Tuning the electron affinity of ZrO2 (I4_1/amd) by changing the thickness of a film with (001) faces

The task: find the thickness of a film with (001) faces at which ZrO2 (I4_1/amd) has an electron affinity of 2.9 eV, give or take 0.1 eV. Calculations with LDA, run in CP2K, will answer it. These calculations start from structures that had already been relaxed with PBE. You cannot pick any value you like here. Runs are possible at 5.4, 8.1, 10.8 and 13.5 Å, and at no other settings.

Starting at 8.1 Å, the result is 3.2 eV. That is too high. With only one run, we do not yet know which way to go, so a second run is made at 5.4 Å. It gives 2.9 eV. Here the result matches the target of 2.9 eV within the tolerance, and the search ends.